Take TaMoN2 (P3m1). We change its strain along [0001] under uniaxial stress until the uniaxial stress is 6.08 GPa, within 0.60 GPa. The calculations are PET-OMAD-S, done in UPET 0.3.1. The catch is that runs exist for -1, -0.5, +0.5 and +1 % and for nothing in between.

We start at −1 %. The result is −5.96 GPa. Right now we are too low. From physics, more stretching needs more tensile stress. So the next run should use +0.5 %. That run gives 3.23 GPa.

Use the last two points for a linear estimate. That gives about +0.97 %. The available setting nearest to it is +1 %, with 6.24 GPa. That is close enough to the target. The search took three runs.